**Density of CdTe (wurtzite) as a function of share of Te replaced by Se**

For CdTe (wurtzite), I searched for the share of Te replaced by Se that gives a density of 5.68 g/cm³, within 0.01 g/cm³. The runs used PET-MAD-S 1.6+D3(BJ) in UPET. The runs are limited to 0, 25, 62.5, 87.5 and 100 %.

I started at 100 %. That gives 5.60 g/cm³. Since the first run already used a setting at the end of the range, there was nowhere to go but back. Its value had been too low. I moved to 62.5 %. That run gives 5.68 g/cm³. This one is within the tolerance. The search is finished.